Using VASP with RPBE, we search for the biaxial strain in the (0001) plane that gives ReO3 (P6_322) a mean nearest-neighbour distance of 1.931 Å, accepting any result within 0.001 Å of this value. Only the settings -3, -1.5, 0 and +1.5 % are admissible in the runs, which means that the search proceeds over these values alone.

A first calculation at 0 % gives a value of 1.924 Å.

As the current result is too low and stretching a crystal usually moves its atoms apart, the search continues on the side this indicates, with +1.5 %. That run gives 1.931 Å. This lies within the tolerance around the target of 1.931 Å, so the search ends here after two runs.